### Selection of a crystal by minimum direct gap from crystals that contain cadmium

Among 9 crystals that contain cadmium, one with a minimum direct gap of 2.482 eV, within 0.040 eV, is sought. The minimum direct gap is calculated for one candidate after another with HSE06@PBE in GPAW. The crystal structures had been relaxed beforehand with PBE.

The table below gives the mean atomic mass, which is known beforehand for each candidate.

| candidate | mean atomic mass (u) |
|---|---|
| Cd4Se3S (Cm) | 89.83 |
| Mg2CdO3 (Cm) | 34.84 |
| ZnCd3S4 (P3m1) | 66.36 |
| ZnCd2SnO4 (Pmm2) | 59.11 |
| MgZnCd2Se4 (Pm) | 78.80 |
| RbCdF3 (cubic perovskite) | 50.97 |
| ZnIn4CdO8 (F-43m) | 54.65 |
| MgCd2Te3 (I-4m2) | 105.32 |
| Cd2P3Cl (C2/c) | 58.87 |

Earlier results for crystals that contain cadmium show that a higher mean atomic mass mostly goes with a smaller minimum direct gap. This is used to guide the choice. For MgZnCd2Se4, taken first, the minimum direct gap is found to be 1.812 eV. As the value is too low, ZnCd3S4 is calculated next, its mean atomic mass being lower at 66.36 u. The result is 2.094 eV. With a straight line through the last two results, the target is placed at a mean atomic mass of about 49.24 u. Of the candidates left, RbCdF3 is nearest, at 50.97 u, and the result is 6.599 eV. A straight line through the last two results places the target at a mean atomic mass of about 65.03 u. Of the remaining candidates, ZnCd2SnO4 comes nearest (59.11 u) and gives 2.502 eV. This crystal is therefore the one sought, and the search is ended.